To find where the volume per atom of SrGa2In2 (Imm2) equals 25.59 Å³ within 0.03 Å³, we vary the biaxial strain in the (010) plane and calculate each setting with SevenNet-l3i5 in SevenNet 0.13.0. We compute this quantity only at -2.4, -1.6, -0.8 and 0 %.

A first calculation at 0 % gives 25.88 Å³. With the current value too high, we turn to -0.8 %, because stretching a crystal usually gives it more volume. This run yields 25.76 Å³. Drawing a straight line through the two latest results places the target at about -1.93 %. At the nearest setting, -1.6 %, we find 25.65 Å³. A straight line through the last two runs reaches the target at about -2.04 %. The nearest available setting, -2.4 %, gives 25.52 Å³. The results for -2.4 % and -1.6 % enclose the target of 25.59 Å³, but the available settings do not allow a closer approach. The nearest result comes from -1.6 % and equals 25.65 Å³. Linear interpolation gives an estimate of about -1.97 % for the target.